Using PBE in the unnamed plane-wave code, we determine at which biaxial strain in the (010) plane the density of WMo (Cmme) comes to 14.48 g/cm³, within 0.03 g/cm³. Keep in mind that runs exist only for -2, -1, 0, +1 and +2 %, so the answer must be one of these settings.

At 0 %, the starting point, the result is 14.55 g/cm³.

The value so far is too high. Since stretching a crystal usually lowers its density, the next setting to try is +1 %, which gives 14.39 g/cm³. For this case no setting is good enough. The target of 14.48 g/cm³ lies between the results for 0 % and +1 %, neighbours in the list of settings, and both miss it by more than the tolerance. 0 % comes closest, at 14.55 g/cm³, and a straight line through the two results meets the target at about +0.4 %.